**Crystals that contain magnesium screened for a target formation energy**

Among 17 crystals that contain magnesium, one with a formation energy of -2.9889 eV/atom to within 0.1000 eV/atom was sought. Candidates were calculated one at a time with MACE-MPA-0 in MACE 0.3.16.

Each candidate's mean atomic mass, known before the search, is shown below.

```
candidate   structure  mean atomic mass (u)
MgZnO2         Pmn2_1                 30.42
MgCdSeS           R3m                 61.94
MgGeS3            R-3                 38.62
LaMg3           Fm-3m                 52.96
MgZn4S5          Imm2                 44.61
MgCd2Te3           Pm                105.32
MgZn4O5           I-4                 36.58
MgZnCu2O4          Pm                 35.10
Mg2ZrO4        spinel                 29.12
Mg3ZnSe2S2       P3m1                 45.04
Mg2ZrO4          Imma                 29.12
Mg2AlIn3O8       R-3m                 39.15
Mg2Zn2GeO5        R3m                 33.20
Mg3SeS2         P-3m1                 36.00
LaMgPO           R-3m                 52.55
MgZnCd2S4        Amm2                 55.34
Mg2SO           I-42d                 24.17
```

Earlier results for crystals that contain magnesium show that those with a higher mean atomic mass mostly have a higher formation energy. This trend guided the choice of candidates.

For MgCd2Te3, the first candidate, the result is -0.6255 eV/atom. As the value is above the target, LaMg3 is chosen next for its lower mean atomic mass of 52.96 u, and it gives -0.1264 eV/atom. Against the expectation from the mean atomic mass, LaMg3 moves the result away from the target, showing that other factors matter as well. As the value is above the target, Mg2ZrO4 (spinel) is chosen next for its lower mean atomic mass of 29.12 u, and it gives -3.0550 eV/atom. Hence this crystal is the one being looked for, and no further candidates need to be examined.